**A density to order: picking from crystals that contain selenium**

The search covers 15 crystals that contain selenium, looking for one with a density of 8.910 g/cm³, within 0.200 g/cm³. Each candidate is calculated separately with PBE+D3(BJ) in VASP. For each candidate, the table below gives its mean atomic mass, which is known beforehand.

| candidate | structure | mean atomic mass (u) |
|---|---|---|
| InAgSeO | Pmm2 | 79.4 |
| ZrV2Se5S | P3m1 | 68.9 |
| Pt3Se4S2 | Cm | 107.2 |
| ZrWSeS3 | P3m1 | 75.0 |
| K2InTlSe2O2 | Pmm2 | 73.4 |
| NbSeO | P6_3mc | 62.6 |
| BiSbSe3 | C2/m | 113.5 |
| Nb3MoSe3S5 | Cm | 64.3 |
| Hf2TaSe3S3 | P3m1 | 96.8 |
| SiSeS | Ima2 | 46.4 |
| GaIn3TeSe3 | Cm | 97.3 |
| NbWSe2S2 | P3m1 | 83.1 |
| W3MoTe3Se4S | Pm | 114.9 |
| ZrHf2TeSe5 | Cm | 107.9 |
| AlGa4InSe3S3 | Cm | 62.8 |

The search is guided by earlier results for crystals that contain selenium, in which a higher mean atomic mass usually came with a higher density.

1. The first candidate is ZrV2Se5S, with a density of 5.666 g/cm³.
2. The result is too low. Aiming higher, we pick a candidate with a higher mean atomic mass, namely ZrHf2TeSe5 with 107.9 u, and obtain 7.123 g/cm³.
3. Since the result is too low, the search turns to W3MoTe3Se4S, whose mean atomic mass is higher at 114.9 u. Its result is 9.010 g/cm³.

This crystal meets the target, and the search stops here.